A formation energy of -0.457 eV/atom, with a tolerance of 0.060 eV/atom, is to be found among 10 crystals of three elements. Each candidate is calculated separately with PBE in the unnamed plane-wave code. The following table lists the previously calculated volume per atom of each candidate.

```
candidate,volume per atom (Å³)
HgPbS2 (I4/mcm),23.5
Ti3NbSi8 (Cm),14.5
Ni6Pb2B (P-62m),13.7
SiGe5Sn6 (Cm),29.7
Ti6NbN7 (R-3m),9.8
Mg4Se3S (R3m),25.9
Sc4GaN5 (R-3m),11.1
GaIn3N4 (P-43m),14.9
Ni3PdSi4 (P2_1/m),13.0
MgSiN2 (P3m1),11.1
```

Since earlier results for crystals of three elements show that a higher formation energy is mostly found together with a larger volume per atom, the candidates were chosen accordingly.

1. Ni6Pb2B was calculated first and gives 0.062 eV/atom.
2. Too high a value is obtained, so the search moves to a smaller volume per atom. Ti6NbN7, at 9.8 Å³, gives -1.608 eV/atom.
3. A straight line through the last two results puts the target at a volume per atom of about 12.5 Å³. Of the remaining candidates, Ni3PdSi4 comes nearest (13.0 Å³), and it gives -0.492 eV/atom.

The target is met by Ni3PdSi4, which gives -0.492 eV/atom. In total, three runs were needed.